In this protocol the pressure is varied until the lattice parameter a of Sb2Te2S (Cm), calculated with r2SCAN+D3(BJ) in VASP, matches 14.5139 Å within 0.0300 Å. Only the settings 0, 1.5, 3, 4.5 and 6 GPa are admissible in the runs, which means that the search proceeds over these values alone.

At 0 GPa, the starting point of the search, the result is 15.0399 Å. As the current result is too high and pressure usually shortens the lattice parameters, the search continues on the side this indicates, with 3 GPa. That run gives 14.6545 Å. A linear estimate based on the two latest runs puts the target near 4.1 GPa. Running at 4.5 GPa, the nearest available setting, we obtain 14.5115 Å. The result therefore agrees with the target of 14.5139 Å within the tolerance, and no further runs are needed.